Screening of crystals that contain zinc for a target elastic constant C44

To identify which of 13 crystals that contain zinc reaches an elastic constant C44 of 22.41 GPa within 4.00 GPa, the elastic constant C44 is calculated candidate by candidate with PET-OMat-S as implemented in UPET.

Values of the volume per atom are available from earlier calculations for all candidates and are collected in the table below.

| candidate | volume per atom (Å³) |
|---|---|
| MgZn2Au (Heusler) | 16.3 |
| Zn3HgTe3Se (R3m) | 29.8 |
| ZnCd3N (Pm-3m) | 20.0 |
| Zn4Hg4SeS7 (P3m1) | 23.9 |
| ZnCdO2 (P4/mmm) | 12.2 |
| LiZnPO4 (I-4) | 12.3 |
| ZnFe2Co (P4/mmm) | 12.0 |
| ZnPb2TeSe2 (P-3m1) | 27.8 |
| MnZnF6 (Fm-3m) | 14.5 |
| ZnRhP2 (R3m) | 19.1 |
| ScZn2 (I4_1/amd) | 17.3 |
| ZnFeCuMo (P4mm) | 13.3 |
| ZnBe4Ag (F-43m) | 10.4 |

Among crystals that contain zinc, a larger volume per atom has been found in earlier results to go mostly with a lower elastic constant C44, and the selection was guided accordingly.

1. For ZnFe2Co, the first crystal calculated, the elastic constant C44 comes out as 102.95 GPa.
2. To lower the result, a crystal with a larger volume per atom is selected: ZnPb2TeSe2 (27.8 Å³). Its calculation yields 15.73 GPa.
3. To raise the result, a crystal with a smaller volume per atom is selected: Zn4Hg4SeS7 (23.9 Å³). Its calculation yields 20.67 GPa.

The search ends with Zn4Hg4SeS7, whose value of 20.67 GPa satisfies the target, after three runs.